Which of the 12 crystals of three elements has a density of 4.327 g/cm³, to within 0.300 g/cm³? Calculations with PET-OMat-S in UPET answer this, taking one candidate at a time. For every candidate the mean atomic mass is available in advance:

```
candidate         structure  mean atomic mass (u)
Na7Ag2P3               C2/m                    39
Co2NiRu              P4/mmm                    69
ZrVHg                  I4mm                   114
Cr2NiSe4             spinel                    68
TaVO5                  I4mm                    45
Y2AsN                  P3m1                    67
Co8NiRu                P3m1                    63
Al2CdSe4             spinel                    69
Al3Ni12Hg            P4/mmm                    62
RbPbCl3    cubic perovskite                    80
MnAuAs               P4/nmm                   109
YNiSb          half-Heusler                    90
```

The choice is guided by earlier results for crystals of three elements, in which a higher mean atomic mass was mostly accompanied by a higher density. The first run, on Na7Ag2P3, yields 1.742 g/cm³. The result falls short of the target. The next candidate has a higher mean atomic mass: Al3Ni12Hg (62 u), giving 8.721 g/cm³. A straight line through the last two results puts the target at a mean atomic mass of about 48 u. Of the crystals left, TaVO5 comes nearest, with 45 u, and gives 4.208 g/cm³. The tolerance is met, and this crystal is the one looked for. The search took three runs.